### Thickness of a film with (001) faces as a route to a target ionisation energy in KNaTe (Pnma)

The question is at which thickness of a film with (001) faces the ionisation energy of KNaTe (Pnma) reaches 3.658 eV, within 0.010 eV. Calculations with r2SCAN in VASP answer it. Calculations are available only at 4.6, 9.2, 13.9 and 18.5 Å, so the answer must be chosen from these settings.

Starting at 13.9 Å gives 3.626 eV.
This is too low, and one run does not show which way to go, so a second run follows at 4.6 Å. It gives 3.265 eV.
The change took the value further from the target, so the next setting, 18.5 Å, lies on the other side. It yields 3.657 eV.
The target of 3.658 eV is thereby reached within the tolerance, after three runs in total.